Using PBEsol in the unnamed plane-wave code, we look for the pressure that brings the lattice parameter a of Ta3Nb3C2N4 (Cm) to 12.048 Å, within 0.006 Å. We treat the settings as a discrete list: 0, 2.5, 5 and 7.5 GPa. A run at any value outside this list is not possible.

The first run, at 0 GPa, gives 12.091 Å. The last value is too high, and pressure usually shortens the lattice parameters. So we step to 5 GPa, where the calculation returns 12.035 Å. The runs at 0 GPa and 5 GPa lie on either side of the target. We therefore calculate at 2.5 GPa and find 12.063 Å. We find no setting within the tolerance. The results for 2.5 GPa and 5 GPa enclose the target, 12.048 Å, and 5 GPa lies closest at 12.035 Å. Drawing a straight line between the two, we estimate the target at about 3.8 GPa.

Here are all the runs from this section, in the order we carried them out.

```json
[
  {"pressure (GPa)": 0, "a (Å)": 12.091},
  {"pressure (GPa)": 5, "a (Å)": 12.035},
  {"pressure (GPa)": 2.5, "a (Å)": 12.063}
]
```